The question here is the biaxial strain in the (0001) plane at which the mean nearest-neighbour distance of SnS2 (CdI2 type) comes to 2.600 Å, within 0.001 Å. It is answered by calculations with PBE+D3(BJ) in the unnamed code. Calculations can be done at -0.8, 0, +0.8 and +1.6 % and at no other setting.

At 0 %, the first run gives 2.583 Å. It is known that stretching a crystal usually moves its atoms apart. With the current value too low, the search continues at +1.6 %, which yields 2.599 Å. That meets the target: at +1.6 % the value is 2.599 Å, after two runs.